## Finding the strain along [100] under uniaxial stress that gives Zr2HfTiO8 (I-42m) its desired band gap

The aim here is to find the strain along [100] under uniaxial stress at which Zr2HfTiO8 (I-42m) attains a band gap of 3.328 eV, to within 0.004 eV. The answer comes from calculations with PBEsol, run in VASP. Calculations are available only at the following settings: -3, -1.5, 0, +1.5 and +3 %.

At 0 %, the starting point, the calculation returns 3.401 eV. This is too high, and a single run does not show which way to go, so a second run is made at -1.5 %. It gives 3.409 eV. That moved away from the target. The search therefore turns to the opposite side, at +1.5 %, which yields 3.364 eV. Drawing a straight line through the last two points places the target near +3.9 %. The run is made at +3 %, the nearest possible setting, and returns 3.326 eV. The result falls within the tolerance, which concludes the search.